### Screening crystals of three elements by minimum direct gap

The search covers 8 crystals of three elements. The goal is a minimum direct gap of 3.91 eV within 0.09 eV, calculated for each candidate in turn with r2SCAN in VASP. Previous calculations supply the mean nearest-neighbour distance of all candidates, listed below.

```
candidate              mean nearest-neighbour distance (Å)
LiAlGe (half-Heusler)                               2.5811
Pb2SbCl (P3m1)                                      3.0300
ZrSiO4 (P4/nbm)                                     1.7526
ScIn5N6 (P-4m2)                                     2.1515
GaIn3O6 (R3)                                        2.0495
CaHF (P4/nmm)                                       2.3545
B5As2P3 (R3m)                                       1.9769
ZnHgS2 (R3m)                                        2.3871
```

Among crystals of three elements, those with a larger mean nearest-neighbour distance mostly have a smaller minimum direct gap in earlier results, and this guides our choice.

For Pb2SbCl, the first candidate, you obtain 0.86 eV.

The result lies below the target. You move to a smaller mean nearest-neighbour distance and pick GaIn3O6 (2.0495 Å), which yields 2.11 eV.

The value is too low. Next is ZrSiO4, whose mean nearest-neighbour distance of 1.7526 Å is smaller, and the result is 3.91 eV.

The value is close enough to 3.91 eV, so this crystal is the answer.